We look for the pressure at which Zn4SeS3 (P-43m) has a band gap of 2.42 eV, within 0.02 eV, and run rSCAN calculations in GPAW to find it. The data set contains runs at 0, 5, 10 and 15 GPa only.

Starting at 5 GPa, the calculation gives 2.63 eV. That is too high, and one run does not show which way to go, so a second run follows at 0 GPa. It gives 2.41 eV. With this result inside the tolerance, the search is complete. Between the runs, interpolation reaches exactly 2.42 eV at roughly 0.23 GPa.